# Searching crystals of four elements for a target Debye temperature

The question is which of 10 crystals of four elements has a Debye temperature of 338.9 K, within 10.0 K. I calculated candidates one at a time using PBE in Quantum ESPRESSO 7.5. The table below gives the volume per atom of each candidate, taken from earlier calculations.

| candidate | volume per atom (Å³) |
|---|---|
| V4Co4Si3Sn (P-43m) | 14.0 |
| Mg3Zn2CdSe6 (P3m1) | 26.2 |
| Ti2SnPbO6 (P4mm) | 14.0 |
| Al2GaSbAs2 (I-4m2) | 25.7 |
| Mg2ZnCdS4 (I-42m) | 23.0 |
| ScAlInN3 (P3m1) | 11.0 |
| ScAl2InN4 (I-4) | 12.8 |
| LaZnPO (P4/nmm) | 18.3 |
| MgCdSeS (Pmm2) | 26.4 |
| RbPb2PBr2 (P-6m2) | 33.5 |

For crystals of four elements, earlier results point to a pattern: a larger volume per atom usually comes with a lower Debye temperature. That is what I went by here.

For V4Co4Si3Sn, the first one I calculated, the Debye temperature is 523.1 K.

Too high. I moved to Mg2ZnCdS4, whose volume per atom is larger at 23.0 Å³, and got 304.4 K.

To bring the value up I chose LaZnPO, with a smaller volume per atom (18.3 Å³). It gives 332.5 K.

This crystal is the match, and the search is finished after three runs.